Problem: find the strain along [001] under uniaxial stress for which the calculated volume per atom of In2BSb3 (Imm2) lies within 0.020 Å³ of 27.898 Å³. Method: PBEsol, in VASP. Only the following settings are available for runs: -2.4, -1.2, 0, +1.2 and +2.4 %.

At 0 %, the starting point, the result is 28.102 Å³. Here stretching a crystal usually gives it more volume. With the value so far too high, that places the next run at -1.2 %, and the result there is 27.996 Å³. The linear estimate from the last two runs is about -2.3 %. The nearest setting we can use is -2.4 %, and it yields 27.894 Å³. The value falls within the tolerance, so no further runs are needed. In all, the search took three runs.

Here is the full list of runs from this exercise, kept in the order of calculation.

| strain (%) | volume per atom (Å³) |
|---|---|
| 0 | 28.102 |
| -1.2 | 27.996 |
| -2.4 | 27.894 |